Finding the volume per atom that gives HfB (rock salt) the pressure I want

To find the volume per atom at which HfB (rock salt) has a pressure of -5.5 GPa (within 2.0 GPa), I ran a series of PBEsol calculations with VASP 6.6.1. The calculations can only be done at 12.485, 12.896, 13.196, 13.308, 13.715, 13.72, 14.131, 14.543 and 15.092 Å³, not at values in between.

The first run, at 13.715 Å³, gives 0.4 GPa. At this point the result is too high. We know that a smaller volume means a higher pressure, so the search moves to 13.72 Å³, and that run gives 0.3 GPa.

A linear estimate from the last two results points to roughly 14.010 Å³. Running at 14.131 Å³, the nearest setting to that, gives -4.9 GPa. That meets the target within the tolerance, so we can stop here.